I ask at which biaxial strain in the (001) plane the mean nearest-neighbour distance of PbTe (NiAs type) reaches 3.2416 Å, within 0.0030 Å, and answer this with OFR2 calculations in VASP 6.6.1. Calculations were feasible at -4.5, -3, -1.5 and 0 % and at no other setting.

I start at 0 % and obtain 3.2470 Å. At this point my result was too high. It is known that stretching a crystal usually moves its atoms apart, so the next setting I chose was −3 %, and it yielded 3.2195 Å. Because the target falls between the values at −3 % and 0 %, the next run is at −1.5 %. The result is 3.2327 Å. No setting met the target. The target of 3.2416 Å lies between the results for −1.5 % and 0 %, which are neighbouring settings, but neither result is within the tolerance. The closest is 0 %, with 3.2470 Å. A linear interpolation between the two suggests the target would be reached at about −0.6 %.